## Matching a wanted density within crystals that contain zirconium

The target is a density of 5.7 g/cm³, within 0.2 g/cm³. The candidates are 10 crystals that contain zirconium. Each is calculated in turn with PET-MAD-S 1.6 in UPET 0.3.1.

The following table shows the mean atomic mass for each candidate. These values are known in advance.

| candidate | mean atomic mass (u) |
|---|---|
| Zr2CdHgS6 (R32) | 69 |
| Zr2CN (Pmmn) | 52 |
| ZrTa2C3 (C2/c) | 82 |
| ZrTa3Nb2Sn2 (Pmm2) | 132 |
| ZrHfCu2Si4 (P4mm) | 64 |
| ZrC (rock salt) | 52 |
| SrMgZrHfO6 (Pmm2) | 48 |
| ZrHf2TiSi4 (Pmm2) | 76 |
| ZrWB4 (P-6m2) | 53 |
| ZrHfB4 (Immm) | 52 |

The choice rests on earlier results for crystals that contain zirconium. There, a higher mean atomic mass mostly comes with a higher density.

The first candidate is ZrTa2C3. Its density comes out as 11.6 g/cm³. Too high. The next candidate needs a lower mean atomic mass. We take SrMgZrHfO6, at 48 u. The result is 5.6 g/cm³. This crystal meets the target of 5.7 g/cm³. The search stops here.